Finding a crystal with a given surface energy among films with (11-20) faces

Here it is shown how one of 12 films with (11-20) faces can be found with a surface energy within 0.06 J/m² of 1.35 J/m². Each calculation is made with PET-MAD-S 1.6 in UPET 0.3.1 and covers a single candidate. The table below gives the mean nearest-neighbour distance for each candidate, as obtained in earlier calculations.

```
candidate       crystal structure   film  mean nearest-neighbour distance (Å)
Ca2N(11-20)                  R-3m  9.0 Å                                2.265
ZnSiO3(11-20)                 R-3  9.5 Å                                1.766
GaAlP2(11-20)                P3m1  9.6 Å                                2.334
CoPdSeO(11-20)                R3m  6.3 Å                                1.980
NbAlN2(11-20)                R-3m  5.8 Å                                1.968
Ga5As4P(11-20)                R3m  8.1 Å                                2.405
PtSb(11-20)             NiAs type  6.3 Å                                2.672
SiC2(11-20)                  P3m1  4.4 Å                                1.638
Y2ClF(11-20)                  R3m  5.5 Å                                2.479
Ga2PN(11-20)                 P3m1  5.3 Å                                1.998
SrLa(11-20)               WC type  9.6 Å                                3.503
InAg3(11-20)                P-6m2  4.6 Å                                2.798
```

In earlier results for films with (11-20) faces, crystals with a larger mean nearest-neighbour distance mostly showed a lower surface energy. Candidates are therefore picked with this trend in mind.

The search is started with SiC2(11-20). Its surface energy comes out as 2.28 J/m².

The result lies above the target. For this reason Ca2N(11-20) is taken next, as its mean nearest-neighbour distance is larger (2.265 Å). A value of 0.94 J/m² is obtained.

A straight line through the last two results puts the target at a mean nearest-neighbour distance of about 2.073 Å. Of the remaining candidates, Ga2PN(11-20) comes nearest, with 1.998 Å, and gives 0.68 J/m².

With Ga2PN(11-20), the search has moved away from the target, contrary to the rule of thumb. Mean nearest-neighbour distance is thus only a rough guide, and further candidates are tried. A smaller mean nearest-neighbour distance should bring the value up, so ZnSiO3(11-20) is chosen, with 1.766 Å. Its result is 1.35 J/m².

The crystal that was sought has thus been found.